This section records a search for the pressure at which the lattice parameter c of Ge2SnAs (Pmm2) equals 2.96 Å to within 0.01 Å. All runs used PET-OMAD-S in UPET 0.3.1. Only the settings 0, 2, 4 and 8 GPa are open to calculation here.

I started at 8 GPa, which gives 2.86 Å. The current value is too low. From physics, pressure usually shortens the lattice parameters. The next setting is therefore 2 GPa, and there the value is 2.93 Å. The linear estimate from the last two runs is about -0.6 GPa. I used 0 GPa, the nearest setting available, and it gives 2.96 Å. With this result the search is finished, after three runs in total.